Screening crystals that contain magnesium for a target effective hole mass

The aim is to find, among 11 crystals that contain magnesium, a crystal whose effective hole mass is 1.081 mₑ to within 0.040 mₑ. Candidates are calculated one after another using GLLB-SC in GPAW 26.7.0. The geometries were not optimised in these runs but taken from relaxations performed with PBEsol.

Earlier calculations provide the band gap for every candidate, as given in the following table.

| candidate | structure | band gap (eV) |
|---|---|---|
| MgHgS2 | R3m | 1.84 |
| MgZnCd2S4 | P3m1 | 2.96 |
| MgZnSeS | Pmm2 | 3.75 |
| Mg6SeS5 | P31m | 6.03 |
| MgRh2O4 | spinel | 2.57 |
| MgZnHgTe3 | C222_1 | 1.73 |
| MgBeSe2 | P3m1 | 4.60 |
| MgCd3TeSe3 | P3m1 | 1.60 |
| MgZn3O4 | P3m1 | 3.00 |
| CaMg3H8 | Immm | 5.81 |
| MgScSe2I | I-4m2 | 3.70 |

Among crystals that contain magnesium, a larger band gap has in earlier results mostly gone together with a larger effective hole mass. The search makes use of this tendency.

MgCd3TeSe3 is calculated first. Its effective hole mass is 0.440 mₑ. The value lies below the target. Moving to a larger band gap, the next choice is MgZn3O4 (band gap: 3.00 eV), with the result 0.762 mₑ. On a linear estimate from the last two results, a band gap of roughly 4.39 eV is required. The nearest remaining candidate is MgBeSe2, at 4.60 eV, which yields 0.624 mₑ. For MgBeSe2, the result departs from the target despite the trend, which indicates that factors other than band gap play a part. The search goes on. Being too low, the last result points to a larger band gap. CaMg3H8, with 5.81 eV, is calculated next and gives 1.062 mₑ. This crystal therefore meets the requirement, and the search concludes after four runs.